**Screening crystals of space group Pm-3m that contain oxygen for a chosen value of the elastic constant C12**

Calculations with PBEsol in VASP are used, one candidate at a time, to find which of 15 crystals of space group Pm-3m that contain oxygen has an elastic constant C12 of 45 GPa to within 4 GPa. For each candidate, the mean nearest-neighbour distance is already known from earlier calculations and is given in the following table.

```
candidate  mean nearest-neighbour distance (Å)
Y3InO                                     2.55
K3BrO                                     2.80
Sr3ZnO4                                   2.49
Rb3BrO                                    2.95
Ag3IO                                     2.46
La3MgO                                    2.73
K3AuO                                     2.82
Mg3NiO4                                   2.09
Cr3GaO                                    2.05
BaCa3O                                    2.85
La3InO                                    2.71
Li3BrO                                    2.13
Sr3SnO                                    2.76
MgNi3O4                                   2.07
Ba3GeO4                                   2.69
```

Within crystals of space group Pm-3m that contain oxygen, earlier results show that the elastic constant C12 is mostly lower where the mean nearest-neighbour distance is larger. This tendency guides the selection. First, K3BrO is calculated, giving an elastic constant C12 of 8 GPa. Next comes Sr3ZnO4, chosen for its smaller mean nearest-neighbour distance of 2.49 Å because the last result was too low, and it yields 53 GPa. A straight line through the last two results puts the target at a mean nearest-neighbour distance of about 2.55 Å. Of the candidates left, Y3InO comes nearest at 2.55 Å, and it gives 54 GPa. Against the rule of thumb, Y3InO lands further from the target, which shows that mean nearest-neighbour distance alone does not decide the outcome. The search goes on. Next comes Ba3GeO4, chosen for its larger mean nearest-neighbour distance of 2.69 Å because the last result was too high, and it yields 48 GPa. The tolerance is satisfied, which identifies this crystal as the one the search was looking for.